Question: which pressure brings the density of Hf4Mo2BN (P-3m1) to 12.91 g/cm³, within 0.05 g/cm³? Method: PET-OMAD-S in UPET. Only 0, 4, 8 and 16 GPa can be used as settings.

The first calculation is done at 0 GPa. It gives 12.36 g/cm³.
So far the result is too low. Since pressure raises the density, the search moves to 8 GPa. The value there is 12.91 g/cm³.
This lies close enough to the target of 12.91 g/cm³. The search stops after two runs.